## Determination of the biaxial strain in the (001) plane at which Y2Zr2O7 (Fd-3m) attains a specified density

For Y2Zr2O7 (Fd-3m), runs with r2SCAN+rVV10 in the unnamed code were used to locate the biaxial strain in the (001) plane that gives a density of 5.64 g/cm³ ± 0.01 g/cm³. Results exist for the settings -2.4, -1.6, -0.8 and 0 % only. Intermediate settings were not computed.

The first run, at 0 %, gives 5.47 g/cm³. As stretching a crystal usually lowers its density, and the value obtained so far was too low, the search continued with -0.8 %. The result was 5.53 g/cm³. On a straight line through the last two results, the target lies at approximately -2.27 %. At -2.4 %, the closest available setting, the value is 5.65 g/cm³. The search therefore ends, having required three runs in total.

For reference, every run described above is collected in the table below, in chronological order.

| strain (%) | density (g/cm³) |
|---|---|
| 0 | 5.47 |
| -0.8 | 5.53 |
| -2.4 | 5.65 |